At what biaxial strain in the (010) plane does the density of CoNiSiGe (Pmm2) reach 7.682 g/cm³, to within 0.010 g/cm³? We answer this with calculations using AM05 in VASP. The runs are restricted to -2.4, -1.2, 0, +1.2 and +2.4 %, and no other settings can be used.

Starting at 0 %, we obtain 7.735 g/cm³.

The current value is too high, and stretching a crystal usually lowers its density. This points towards +2.4 %, where the result is 7.644 g/cm³.

A straight line through the last two runs reaches the target at about +1.4 %. The nearest available setting is +1.2 %, which gives 7.677 g/cm³.

As this falls within the tolerance, we stop the search, having made three runs in total.